### Going through crystals of four elements to match an effective hole mass

Which of 14 crystals of four elements has an effective hole mass of 0.55 mₑ, within 0.04 mₑ? To find out, we run rSCAN calculations in VASP 6.6.1, one candidate per run. Before any of these calculations, the crystal structures had been relaxed with LDA, which is another method. Earlier calculations have the band gap for all the candidates, listed below.

\begin{tabular}{lrr}
\hline
candidate & structure & band gap (eV) \\
\hline
La2ScAlO6 & P4/mmm & 3.41 \\
Li5GaTeN2 & P4/mmm & 0.80 \\
Mg2SiGeN4 & Pc & 4.16 \\
Ge2SnTe2Se & P3m1 & 0.35 \\
Li5AlTeN2 & P4/mmm & 0.81 \\
Y2Al3GaN6 & P3m1 & 1.00 \\
SiGeSn2O8 & Immm & 2.44 \\
Li5InTeN2 & P4/mmm & 0.83 \\
MgZn3CdS5 & R3m & 2.34 \\
ZnCu2SiS4 & I-42m & 1.83 \\
Sc2Al3GaN6 & P3m1 & 1.44 \\
Sr4SiIBr3 & P-43m & 0.45 \\
La2SnPbO6 & R3 & 2.99 \\
MgZn3HgS5 & R3m & 1.55 \\
\hline
\end{tabular}

Because earlier results for crystals of four elements show a larger band gap mostly paired with a larger effective hole mass, the band gap guides which candidate to try. First up is Mg2SiGeN4, at 1.55 mₑ. That is too high, so a crystal with a smaller band gap comes next: ZnCu2SiS4, with a band gap of 1.83 eV. It gives 0.56 mₑ. This is the crystal that meets 0.55 mₑ, and we stop.